Screening crystals that contain zirconium by volume per atom

Which of 11 crystals that contain zirconium has a volume per atom of 15.484 Å³, within 0.600 Å³? To answer this, PBE calculations in the unnamed plane-wave code were run for one candidate at a time.

For all candidates, the mean atomic mass was known beforehand:

| candidate | structure | mean atomic mass (u) |
|---|---|---|
| Zr2S3 | R32 | 55.7 |
| Zr2Si2C | P6/mmm | 50.1 |
| NaZr2 | cubic Laves | 68.5 |
| Zr4B | P6/mmm | 75.1 |
| Zr2S3 | Cm | 55.7 |
| Zr3S2 | R32 | 67.6 |
| ZrP3 | Cu3Au type | 46.0 |
| Zr2BeMo3 | P-6m2 | 79.9 |
| ZrRuN2 | P4/mmm | 55.1 |
| ZrTiSi4 | Amm2 | 41.9 |
| MgZrH4 | I4/mmm | 19.9 |

The search drew on earlier results for crystals that contain zirconium, in which a higher mean atomic mass mostly coincided with a larger volume per atom.

1. The search began with MgZrH4, which gave 9.438 Å³.
2. Below target, so the search moved to a higher mean atomic mass: ZrTiSi4 (41.9 u) gave 15.587 Å³.

It matched 15.484 Å³ within the tolerance, which identified it as the crystal looked for. The search took two runs.